The aim is to identify the strain along [110] under uniaxial stress for which the band gap of LaTeCl (P4/nmm) equals 1.76 eV to within 0.01 eV. This is addressed by calculations with PySCF at the PBE0 level. All calculations were performed on structures previously relaxed with r2SCAN. Only the settings -3.6, -2.4, -1.2 and 0 % could be sampled in the runs.

At -2.4 %, a value of 1.72 eV is obtained.

This value is too low. Since a single run does not show in which direction the setting must be changed, a second calculation is performed at 0 %, which gives 1.80 eV.

The straight line through the two latest values crosses the target at roughly -1.2 %. Accordingly, -1.2 % is chosen as the nearest available setting, and 1.76 eV is obtained.

This result meets the target within the tolerance. The search was accordingly concluded, three runs having been made in all.